## Search of crystals of space group C2/m that contain carbon for a wanted density

Here the task is to pick, out of 14 crystals of space group C2/m that contain carbon, one whose density is 11.4 g/cm³, within 0.4 g/cm³. Each candidate is run separately with SevenNet-0 in SevenNet.

The mean atomic mass is already known for every candidate, as listed below.

| candidate | mean atomic mass (u) |
|---|---|
| Ta5MoC6 | 89.4 |
| TaNb2C3 | 67.1 |
| Zr5C2N3 | 52.2 |
| Hf4CN3 | 96.0 |
| Hf6TaNbC8 | 90.1 |
| Hf2TaWC4 | 96.2 |
| Ta3Nb2C5 | 78.9 |
| Hf5C5O2 | 82.0 |
| Zr4CN3 | 52.4 |
| Ti2Ta2Nb2C3 | 75.5 |
| Li2CS3 | 20.3 |
| TiTa4WC6 | 85.6 |
| Ti4CN3 | 30.7 |
| Al6C5 | 20.2 |

The choice is guided by a trend seen in earlier results for crystals of space group C2/m that contain carbon: a higher mean atomic mass mostly goes with a higher density. For Hf6TaNbC8, the first candidate, the calculation gives 12.2 g/cm³. Too high. Moving to a lower mean atomic mass, the next candidate is TiTa4WC6 at 85.6 u, giving 13.0 g/cm³. Against expectation, TiTa4WC6 lands further from the target, which shows that mean atomic mass isn't the only factor. With the last result too high, Ti2Ta2Nb2C3 follows (mean atomic mass 75.5 u, which is lower), and it gives 9.0 g/cm³. The last two results, joined by a straight line, reach the target at a mean atomic mass of about 81.6 u. So next is Hf5C5O2, with 82.0 u, giving 11.2 g/cm³. This crystal matches 11.4 g/cm³ within tolerance, which ends the search.